Finding the strain along [0001] under uniaxial stress at which ScTlMo2O8 (P-3m1) reaches a target volume per atom

At which strain along [0001] under uniaxial stress does the volume per atom of ScTlMo2O8 (P-3m1) reach 18.185 Å³, within 0.030 Å³? We answer this with PBEsol calculations in VASP. The available settings are -2.4, -1.2, 0, +1.2 and +2.4 %. Runs at any other setting are not possible.

The first run, at +1.2 %, gives 18.046 Å³. From physics we know that stretching a crystal usually gives it more volume. The current value is too low, so we move to +2.4 %. The result is 18.201 Å³. This is close enough to 18.185 Å³. The search ends after two runs. An interpolation between the runs puts exactly 18.185 Å³ at about +2.28 %.